Among 13 single layers, which has an ionisation energy of 7.325 eV, within 0.090 eV? To find out, we calculated the ionisation energy of one candidate at a time with rev-vdW-DF2 in VASP. Below, the candidates are listed together with their band gap from earlier calculations.

| candidate | band gap (eV) |
|---|---|
| WMoTe2Se2 | 1.28 |
| ZrSe2 | 0.43 |
| Hf2SnS6 | 1.04 |
| AsPO4 | 4.27 |
| ZrSe3 | 0.33 |
| As2S3 | 1.97 |
| GeH | 1.04 |
| Pt3Se4S2 | 1.28 |
| CdBr2 | 3.15 |
| BiBr3 | 2.92 |
| Ag2ReCl6 | 0.66 |
| ZrSnF6 | 4.88 |
| WBr2O2 | 0.66 |

In earlier results for single layers, the band gap and the ionisation energy mostly rise together, so that a larger band gap goes with a higher ionisation energy. We use this to pick candidates.

We started with GeH, which gives 5.057 eV. The result falls short of the target, which points to a crystal with a larger band gap. For AsPO4, with 4.27 eV, the value is 8.873 eV. From the last two results, a straight line suggests a band gap of about 2.96 eV. The nearest candidate still available is BiBr3, with 2.92 eV, and its result is 7.335 eV. The search is complete: this is the crystal being looked for.